The search seeks, among 12 films that contain potassium, one with a surface energy of 1.0 J/m² to within 0.1 J/m², calculating each candidate in turn with PET-OMat-S in UPET 0.3.1. The mean nearest-neighbour distance of each candidate, known from earlier calculations, is listed below.

| candidate | crystal structure | film | mean nearest-neighbour distance (Å) |
|---|---|---|---|
| KLaAl8(010) | C2/m | 8.9 Å | 2.80 |
| Cs2KScCl6(110) | Fm-3m | 7.8 Å | 2.76 |
| KLi2PS4(100) | I-42m | 16.3 Å | 2.30 |
| KFe2As2(101) | I4/mmm | 7.2 Å | 2.53 |
| CsK3Cl4(11-20) | R-3m | 9.2 Å | 3.12 |
| RbKCl2(110) | P4/mmm | 19.7 Å | 3.23 |
| KGdO2(11-20) | R-3m | 5.2 Å | 2.38 |
| KAgMo2C2(11-20) | P-6m2 | 6.2 Å | 2.26 |
| KTlI2(110) | P4/mmm | 9.2 Å | 3.65 |
| K3Sb(0001) | P6_3/mmc | 10.7 Å | 3.59 |
| K4HgP2(11-20) | R-3m | 14.0 Å | 2.88 |
| KAlMo2O8(10-10) | P-3m1 | 4.9 Å | 1.80 |

Candidates are selected according to a trend among films that contain potassium: earlier results show that a larger mean nearest-neighbour distance mostly goes with a lower surface energy.

The first candidate, K3Sb(0001), gives a surface energy of 0.2 J/m². Too low, so the search turns to a smaller mean nearest-neighbour distance, choosing Cs2KScCl6(110) (2.76 Å), which gives 0.1 J/m². The value for Cs2KScCl6(110) runs against the expected trend, and mean nearest-neighbour distance alone does not determine the outcome. To raise the result, KAlMo2O8(10-10), with a smaller mean nearest-neighbour distance of 1.80 Å, is calculated next: 1.8 J/m². From the last two results, a linear estimate gives a mean nearest-neighbour distance of about 2.25 Å. The closest candidate left is KAgMo2C2(11-20) (2.26 Å), which gives 1.0 J/m². This meets the target of 1.0 J/m² within the tolerance, so the crystal is the one looked for.